# Screening of crystals that contain gallium for a target Young's modulus

Calculations with PET-OMAD-S in UPET were run one candidate at a time to find which of 11 crystals that contain gallium gives a Young's modulus of 134.79 GPa within 9.00 GPa. The table below records the formation energy of each candidate, as obtained in earlier calculations.

```
candidate,formation energy (eV/atom)
Sc2Al3Ga2N7 (Cm),-1.17
Sc3GaInN5 (Imm2),-1.22
Ga6BiSb5 (P-4m2),-0.09
Y4AlGaN6 (P-3m1),-1.38
Al2GaIn2P5 (Cm),-0.38
AlGaIn8As4P6 (P1),-0.23
GaPd (P2_13),-0.70
Al5Ga3As4P4 (Cm),-0.23
AlGaSeS2 (Cm),-0.77
Ga2In3As3P2 (R3m),-0.23
AlGa5Bi6 (P3m1),0.07
```

Among crystals that contain gallium, earlier data showed formation energy and Young's modulus mostly moving in opposite directions: a higher formation energy usually meant a lower Young's modulus. Candidates were picked accordingly.

The initial candidate, Y4AlGaN6, yielded a Young's modulus of 164.97 GPa.

Too high. The next candidate, Sc3GaInN5, had a higher formation energy (−1.22 eV/atom) and gave 277.03 GPa.

With Sc3GaInN5, the value moved away from the target even though the formation energy suggested otherwise. The search continued with this in mind. To bring the value down, a higher formation energy was needed. Al2GaIn2P5, at −0.38 eV/atom, was calculated and returned 93.55 GPa.

A linear estimate from the last two results placed the target near a formation energy of −0.57 eV/atom. The closest remaining candidate, GaPd at −0.70 eV/atom, returned 135.38 GPa.

This crystal satisfied the criterion, and the search was closed.